**Pressure as a route to a target change in volume per atom in Al2B2SbN3 (P3m1)**

The question is at which pressure the change in volume per atom of Al2B2SbN3 (P3m1) reaches -7.49 %, within 0.30 %. Calculations with PBEsol in VASP 6.6.1 answer it. Calculations are available only at 5, 10, 15 and 20 GPa, so the answer must be chosen from these settings.

The first run, at 10 GPa, gives -5.41 %.
With the value above the target and no slope available from one run, a second run is made at 20 GPa, giving -9.59 %.
From a linear estimate based on the last two runs, the target should lie near 15.0 GPa. The run at 15 GPa, the nearest available setting, gives -7.63 %.
The target of -7.49 % is thereby reached within the tolerance, after three runs in total.